The question is which of 12 crystals that contain strontium reaches a Debye temperature of 334.86 K, to within 10.00 K. Each candidate is calculated in turn using PBEsol in VASP.

Each candidate's mean atomic mass is known in advance and is given in the following table.

\begin{tabular}{lr}
\hline
candidate & mean atomic mass (u) \\
\hline
Na4SrSe2I2 (P4/mmm) & 65.70 \\
BaSr3Cl8 (Pm-3m) & 56.98 \\
SrPbO3 (Imma) & 68.56 \\
SrCo2Si2 (I4/mmm) & 52.33 \\
SrSe (rock salt) & 83.30 \\
SrAl2 (P6/mmm) & 47.19 \\
SrTi2SnO6 (P4/mmm) & 39.81 \\
SrAl2 (cubic Laves) & 47.19 \\
SrCaW2O8 (I-4) & 51.95 \\
KSrIn3P4 (P-43m) & 66.12 \\
SrTiGaIr (F-43m) & 99.36 \\
SrSi2 (CdI2 type) & 47.93 \\
\hline
\end{tabular}

Earlier results for crystals that contain strontium show that those with a higher mean atomic mass mostly have a lower Debye temperature. This was used to guide the choice of the next candidate.

The first candidate is SrAl2 (cubic Laves), and its Debye temperature comes out as 394.91 K.

Because this is too high, we move to a higher mean atomic mass and calculate SrCo2Si2, whose mean atomic mass is 52.33 u. This gives 462.57 K.

Contrary to the rule of thumb, the result for SrCo2Si2 is further from the target. This means the mean atomic mass is not all that counts, and another candidate is needed. Since the value is too high, the next candidate is SrPbO3, with a higher mean atomic mass of 68.56 u. Its result is 329.06 K.

This crystal meets the target within the tolerance, which ended the search after three runs.